Goal: find the biaxial strain in the (100) plane at which the band gap of CaZrCu2S4 (Pc) is 0.767 eV, give or take 0.008 eV. The calculations are done with PBE in CP2K 2026.2. Before these calculations, all structures were relaxed with PBEsol. Runs can only be done at the following settings: 0, +1.2, +2.4 and +3.6 %.

At +2.4 %, the first calculation gives 0.708 eV.
That is too low, and from one run we cannot tell which way to go, so the second run is at +3.6 %. It gives 0.658 eV.
From a straight line through the last two points, the target should be at roughly +1.0 %. At +1.2 %, the nearest setting, we get 0.768 eV.
This falls inside the tolerance, so the search is finished.

Here are all the runs described above, in the order we did them:

```
strain (%)  band gap (eV)
2.4                 0.708
3.6                 0.658
1.2                 0.768
```